We determine the biaxial strain in the (001) plane at which ZrTi5N4O6 (Cm) has a volume per atom of 12.082 Å³. The tolerance is 0.020 Å³. Calculations use MACE-MPA-0+D3(BJ) as implemented in MACE. Calculations are available only at -1, -0.5, 0, +0.5 and +1 %.

The first run, at 0 %, gives 11.996 Å³. The result to date is too low. The next step follows from the fact that stretching a crystal usually gives it more volume. Setting +1 % gives 12.158 Å³. A straight line through the last two runs reaches the target near +0.53 %. The nearest available setting is +0.5 %. It gives 12.077 Å³. The target, 12.082 Å³, is thus met within the tolerance. In total the search took three runs.